### Search over share of Hf replaced by Zr for a chosen mean nearest-neighbour distance of HfSnSe4 (single layer)

A mean nearest-neighbour distance of 2.7016 Å, within 0.0005 Å, is targeted for HfSnSe4 (single layer) by varying the share of Hf replaced by Zr. All runs were made in UPET 0.3.1 with PET-MAD-S 1.6. Runs can only be performed at the following settings: 0, 25, 50, 75 and 100 %.

A first calculation was made at 50 %, giving 2.6928 Å.
Because the value lies below the target and the direction is unknown after one run, a run at 75 % followed. It gives 2.6965 Å.
Moving in the same direction, a run at 100 % was made, since the last step did not go far enough. It yields 2.7016 Å.
This falls within the tolerance, so the search is complete after three runs.